Target band gap: a search among crystals of four elements

The aim is to find, among 11 crystals of four elements, one with a band gap of 0.510 eV within 0.100 eV. Candidates are calculated one by one using r2SCAN in Quantum ESPRESSO. These calculations start from structures that had already been relaxed with PBEsol. Below, the candidates are listed together with their mean atomic mass, which is known beforehand.

```
candidate    structure  mean atomic mass (u)
MnCoPdPt          Pmmm                103.84
NbCoIrRu          Pmmm                111.28
KLaTi2O6        P4/mmm                 36.97
YTi2AuO6        Pmn2_1                 47.76
Ni3Pd2RuSi3       Amm2                 63.80
Ba2HfTiO6        Fm-3m                 59.70
MnCoNiPd          Pmm2                 69.75
Li2TaOsO6           R3                 48.11
CrW2MoO12         Pmm2                 44.23
Li3TaNb2O9          Cm                 35.44
AlBPN             P3m1                 20.69
```

For crystals of four elements, earlier calculations indicate that a smaller band gap mostly accompanies a higher mean atomic mass. The candidates are ranked accordingly. The calculation for YTi2AuO6, the first candidate, yields a band gap of 1.484 eV. Too high. The next choice is MnCoNiPd, whose mean atomic mass of 69.75 u is higher, and it yields 0.000 eV. A straight line through the last two results puts the target at a mean atomic mass of about 62.19 u. Of the remaining candidates, Ni3Pd2RuSi3 comes closest (63.80 u), and it gives 0.000 eV. The result lies below the target. We therefore move to a lower mean atomic mass and try Li2TaOsO6 (48.11 u), which gives 0.477 eV. With this result inside the tolerance, the crystal sought has been found.